MgZn3O4 (Cm): the biaxial strain in the (001) plane that gives a chosen volume per atom

Search over biaxial strain in the (001) plane for MgZn3O4 (Cm). Target volume per atom: 12.46 Å³ within 0.02 Å³. Each run is a PBE calculation in GPAW. Calculations can be done for 0, +1.5, +3 and +4.5 % and for no other settings.

The first run is at 0 %. It gives 12.30 Å³.

The result is too low. From physics, stretching a crystal usually gives it more volume. That points to +1.5 % as the next setting. +1.5 % gives 12.46 Å³. This is within the tolerance. The search ends here.